Using GPAW 26.7.0 with PBEsol, candidates from 12 crystals that contain zinc are calculated one by one until the formation energy matches -1.16 eV/atom within 0.04 eV/atom. Known from earlier calculations, the mean nearest-neighbour distance of each candidate is given in the following table.

| candidate | structure | mean nearest-neighbour distance (Å) |
|---|---|---|
| ZnGeO2 | Cmc2_1 | 1.910 |
| K4ZnP2 | C222_1 | 2.831 |
| Ti3TaZn2Si2 | Fmm2 | 2.717 |
| Zn3HgSe4 | P3m1 | 2.465 |
| ZnNi | P4/mmm | 2.483 |
| LiZnPTe4 | I-4 | 2.527 |
| ZnCu2GeSe4 | Ama2 | 2.387 |
| Zn3Pd3GeSn | Pm | 2.652 |
| TiZn | R-3m | 2.734 |
| Na4TiZn2SnSe6S2 | Cm | 2.507 |
| ZnSnO2 | P3m1 | 2.047 |
| MgZnAgGe | F-43m | 2.823 |

To pick the next candidate, we use a trend seen in earlier results for crystals that contain zinc: a larger mean nearest-neighbour distance mostly comes with a higher formation energy.

As a first candidate, TiZn gives -0.05 eV/atom.

With the value above the target, ZnGeO2 is chosen for its smaller mean nearest-neighbour distance of 1.910 Å. It yields -1.23 eV/atom.

Taking a straight line through the last two points, the target falls at a mean nearest-neighbour distance of about 1.959 Å. Nearest among the rest is ZnSnO2 at 2.047 Å, giving -1.17 eV/atom.

This crystal matches the target of -1.16 eV/atom within the tolerance, so it is the one we were looking for.